At what pressure does the maximum atomic spin moment of Fe2AsI (R3m) come to 1.750 μB, within 0.010 μB? This is settled by calculations with LDA in SIESTA. Structural relaxation had been carried out separately, with rev-vdW-DF2. No settings other than 1.5, 3, 4.5 and 6 GPa were accessible to the calculations.

At 1.5 GPa, the first run yields 1.999 μB.
The value from the first run, made at an extreme setting, exceeds the target. With the search thus confined to one side, 4.5 GPa follows and gives 1.845 μB.
A linear estimate from the last two runs puts the target near 6.4 GPa. The closest setting available is 6 GPa, which gives 1.757 μB.
This is close enough to the target, and three runs suffice.